## The strain normal to the plane of Al4C3 (R-3m) as a function of biaxial strain in the (0001) plane: locating a target value

We want to find the biaxial strain in the (0001) plane at which Al4C3 (R-3m) has a strain normal to the plane of -0.29 %, to within 0.03 %. The calculations are done with PBE in VASP. The runs can only be carried out at the following settings: -1, -0.5, +0.5 and +1 %.

The starting point is +0.5 %, with a result of -0.15 %.

Known from physics: a crystal that is stretched in a plane usually gets thinner across it. With the current value too high, the search moves to +1 % and obtains -0.29 %.

This lies within the tolerance around the target of -0.29 %, so the search ends after two runs.